Search over pressure for a target volume per atom in MoSi2 (I4/mmm)

This search looks for the pressure at which MoSi2 (I4/mmm) has a volume per atom of 12.6 Å³, within 0.1 Å³. Each run uses revTPSS in VASP 6.6.1. Runs are available only at 0, 3, 6 and 12 GPa.

Starting at 0 GPa, the calculation gives 13.3 Å³.
So far the result is too high. Because pressure lowers the volume per atom, the search moved to 6 GPa. That run gave 12.9 Å³.
A straight line through the last two runs reaches the target at about 10.5 GPa. The nearest available setting is 12 GPa. It gives 12.6 Å³.
The search finished after three runs. The last result is within the tolerance.